**Searching crystals of three elements for a target mean nearest-neighbour distance**

Which of 11 crystals of three elements reaches a mean nearest-neighbour distance of 2.1690 Å, within 0.0300 Å? We answer this with LAK in VASP 6.6.1, calculating one candidate at a time. Each candidate comes with a known mean atomic mass, listed below.

```
candidate         structure  mean atomic mass (u)
Pt2SeS               P4/mmm                125.30
SrHfO3                 R-3c                 62.82
Ga2SbP                P-4m2                 73.05
SrHfS3     cubic perovskite                 72.46
HfTa2N3               P-6m2                 97.07
Sc2AsTe                R-3m                 73.11
TaAlNi2             Heusler                 81.33
ZnCdSe2                 R3m                 83.93
Mg2Sb2O7               C2/m                 36.74
Ni2RuGe6              P-3m1                 72.69
ZrSiO4                F-43m                 30.55
```

Among crystals of three elements, a higher mean atomic mass mostly goes with a larger mean nearest-neighbour distance, according to earlier results. The search uses this to pick candidates.

The search begins with Ga2SbP, which gives 2.5045 Å. Since the value is too high, we move to a lower mean atomic mass and calculate Mg2Sb2O7 (36.74 u), which yields 1.9169 Å. A straight line through the last two results puts the target at a mean atomic mass of about 52.32 u. Among the remaining candidates, SrHfO3 comes nearest (62.82 u), and it gives 2.1793 Å. That matches the target of 2.1690 Å within the tolerance, and the search ends after three runs.